# Finding the right pressure for the mean nearest-neighbour distance of GeSe (rock salt)

For GeSe (rock salt), we want a mean nearest-neighbour distance of 2.75 Å (within 0.01 Å) and ask which pressure gives it. Calculations with PBEsol in VASP were used to find out. The runs were limited to 0, 1, 2 and 4 GPa, so no other settings were available to us.

The first run, at 0 GPa, gives 2.78 Å. Since pressure usually brings the atoms closer together and our value was too high, it made sense to try 2 GPa next. That run gave 2.75 Å. With 2.75 Å at 2 GPa, the target is met. Altogether this took two runs.